**Search among crystals of three elements for a given band gap**

Which of 8 crystals of three elements has a band gap of 0.293 eV within 0.030 eV? Band gap is calculated one candidate at a time with revPBE+D3 in SIESTA. The structures used had been relaxed with PBE+D3(BJ). Already known mean atomic mass per candidate:

| candidate | structure | mean atomic mass (u) |
|---|---|---|
| In2SeS | R3m | 85.2 |
| Bi4SeS5 | Pm | 107.5 |
| ZnSnF6 | Pm | 37.3 |
| Sb4Te3S3 | Cm | 96.6 |
| Ga2SeS | P3m1 | 62.6 |
| Ga8Se5S3 | Cm | 65.6 |
| Sn3Se2S4 | P-3m1 | 71.4 |
| MgSn5O6 | P4mm | 59.5 |

For crystals of three elements, earlier results link a higher mean atomic mass mostly to a smaller band gap. The choice of candidates follows this.

First candidate: Ga8Se5S3, 1.234 eV.

The result is too high, which points to a higher mean atomic mass. The next candidate is therefore Sb4Te3S3, with a mean atomic mass of 96.6 u, and it gives 0.300 eV.

Match found after two runs: this crystal meets 0.293 eV within tolerance.